Calculations with r2SCAN in VASP 6.6.1 are used to find a suitable strain along [0001] under uniaxial stress for YGa2 (P6/mmm). The target is a mean nearest-neighbour distance of 2.6603 Å. The tolerance is 0.0006 Å. The available settings are limited to -3, -1.5, 0, +1.5 and +3 %.

The starting setting is 0 %. The calculated value there is 2.6645 Å. The value so far is too high. Since stretching a crystal usually moves its atoms apart, the next setting is taken from the side this points to. That setting is -3 %. It gives 2.6599 Å.

This value lies within the tolerance. The search is complete after two runs. The exact target of 2.6603 Å corresponds to about -2.74 %, interpolated from the runs.